### The pressure at which AlCuO2 (R-3m) reaches a target density

This section looks at the density of AlCuO2 (R-3m). We look for the pressure where it equals 5.12 g/cm³, within 0.02 g/cm³. All runs use PET-OMat-S+D3(BJ) in UPET 0.3.1. Only the following settings are possible for the runs: 0, 4, 8, 12 and 16 GPa.

We begin with a run at 12 GPa. It gives 5.45 g/cm³. The value so far is too high. We know that pressure raises the density. So the next run used 8 GPa. It gave 5.34 g/cm³. A straight line through the last two runs reaches the target at about 0.0 GPa. The nearest setting we can use is 0 GPa. It gives 5.12 g/cm³. This is within the tolerance, and the search is finished.